Identification of a crystal with a specified effective hole mass among crystals of space group P-6m2

Among 8 crystals of space group P-6m2, a crystal with an effective hole mass of 0.117 mₑ ± 0.010 mₑ is sought. Candidates are calculated one after another using GPAW 26.7.0 at the r2SCAN+D3(BJ) level. The band gap of each candidate is known from earlier calculations and is listed below.

```
candidate,band gap (eV)
GaS,1.931
GaInS2,1.526
InSe,0.819
AlInTe2,1.012
AlSe,1.551
BaCaO2,3.020
GeSiC2,1.794
B2PN,0.577
```

Earlier results for crystals of space group P-6m2 show that those with a larger band gap mostly have a larger effective hole mass. This is used to guide the choice of candidates. InSe was calculated first and yielded 0.221 mₑ. To bring the value down, the search moved to a smaller band gap: B2PN, with 0.577 eV, gave 0.118 mₑ. This is within the tolerance of the target, so this crystal is the one sought, and the search was ended after two runs.